To find which of 10 crystals that contain lead reaches a net spin moment per atom of 1.43 μB within 0.06 μB, the candidates are calculated one by one with PBE in VASP. Values of the mean nearest-neighbour distance, known from earlier calculations, are collected below for all candidates.

| candidate | structure | mean nearest-neighbour distance (Å) |
|---|---|---|
| Co3PbC | Pm-3m | 2.1119 |
| FeRu2Pb | Heusler | 2.7336 |
| Fe6Si3SnPb2 | P3m1 | 2.4402 |
| CaMn2Pb2 | I4/mmm | 2.9136 |
| TiTaPb2O6 | P4/mmm | 2.1572 |
| GdAgPb | P6_3/mmc | 3.0234 |
| YCoPb5 | P4/mmm | 3.0358 |
| TiAg2PbO4 | I-4m2 | 2.1616 |
| FeCoNiPb | F-43m | 2.6492 |
| RuPbO3 | cubic perovskite | 2.1579 |

The choice of the next candidate draws on earlier results for crystals that contain lead: there, a larger mean nearest-neighbour distance mostly accompanies a larger net spin moment per atom.

The first candidate is FeRu2Pb, with a net spin moment per atom of 1.06 μB.

The result is too low, so the next candidate should have a larger mean nearest-neighbour distance: CaMn2Pb2, at 2.9136 Å, which gives 1.46 μB.

Here the tolerance is met, and this crystal is the one that was looked for.